We want the biaxial strain in the (11-20) plane that brings the minimum direct gap of SiO2 (P6_222) to 7.01 eV, with a tolerance of 0.02 eV. To find it, we run calculations with LDA in CP2K at several settings. For this exercise, a calculation can be done at 0, +1, +2 and +3 %, but not in between or beyond these values.

At 0 %, the first calculation gives 7.12 eV. We began at one end of the range and got a value above the target. The search can only continue in one direction now. Trying +2 % gives 6.86 eV. A linear estimate from the last two runs puts the target at roughly +0.8 %. The nearest setting we can use is +1 %, which gives 7.01 eV. That is within the tolerance of the target, so no further runs are needed.